Which of the crystals that contain selenium has the wanted density

Target: a density of 3.357 g/cm³, give or take 0.200 g/cm³. Candidates: 13 crystals that contain selenium. Method: LDA in SIESTA, one crystal per run. The mean atomic mass of every candidate is already known:

\begin{tabular}{lr}
\hline
candidate & mean atomic mass (u) \\
\hline
Mg3Zn3Se5S (Cm) & 58.0 \\
Ga2Ge3Se6 (R3m) & 75.6 \\
Ti2TeSe3 (P3m1) & 76.7 \\
MgSiSeC (R3m) & 35.8 \\
GaInSe2 (P6\_3mc) & 85.6 \\
RbCd2AsSe (I-4m2) & 92.8 \\
Mg2SeS (P-4m2) & 39.9 \\
Al2Ga5InSe8 (P3m1) & 71.8 \\
Hg5Se2S3 (R3m) & 125.7 \\
HfNbSn2Se8 (Cm) & 95.0 \\
MoTeSe (P-3m1) & 100.8 \\
HfAg4Se2S2 (P-42\_1m) & 92.4 \\
Mg2Cd4SeS5 (P3m1) & 61.5 \\
\hline
\end{tabular}

The choice is guided by earlier results for crystals that contain selenium, in which a higher mean atomic mass mostly meant a higher density.

Starting with RbCd2AsSe, we get a density of 4.838 g/cm³.

Since that is too high, we pick a crystal with a lower mean atomic mass, namely Al2Ga5InSe8 at 71.8 u. It gives 4.952 g/cm³.

The rule of thumb fails for Al2Ga5InSe8: its result moves away from the target. The mean atomic mass is not the whole story, and we keep going. Since that is too high, we pick a crystal with a lower mean atomic mass, namely MgSiSeC at 35.8 u. It gives 3.275 g/cm³.

That settles it. This crystal is the one looked for.